The mean nearest-neighbour distance of ScCu2 (I4/mmm) is to reach 2.610 Å, within 0.004 Å, by choice of the pressure. Runs use PBE in Quantum ESPRESSO. The available settings are limited to 0, 2.5, 5 and 10 GPa.

A first run at 2.5 GPa yields 2.664 Å. So far the result is too high, and because pressure usually brings the atoms closer together, the search moves to 10 GPa: 2.613 Å. The result is within the tolerance, and the search stops.